Locating the thickness of a film with (001) faces at which W2Mo (I4/mmm) reaches a target density of states near the Fermi level

We search for the thickness of a film with (001) faces at which the density of states near the Fermi level of W2Mo (I4/mmm) reaches 0.823 states/eV per atom within 0.010 states/eV per atom, using WC calculations in FLEUR. We relax all crystal structures with PBEsol before these calculations. The available settings are limited to 4.7, 9.4, 14.2 and 18.9 Å.

At 18.9 Å, the first calculation yields 0.787 states/eV per atom. Since the first run starts from the edge of the range and gives too low a value, the search can only move one way. The run with 14.2 Å follows and gives 0.822 states/eV per atom. The result meets the target of 0.823 states/eV per atom within the tolerance, so the search stops after two runs.